The aim is to find the biaxial strain in the (001) plane that brings the density of ScAs (rock salt) to 5.114 g/cm³, to within 0.020 g/cm³. Calculations use PBEsol in the unnamed code. Only the settings -2, -1, 0, +1 and +2 % are available for runs.

First, at +1 %: 4.943 g/cm³. It is known that stretching a crystal usually lowers its density. As the current value is too low, the search moves to -1 % and obtains 5.114 g/cm³. The target of 5.114 g/cm³ is thus met within the tolerance after two runs.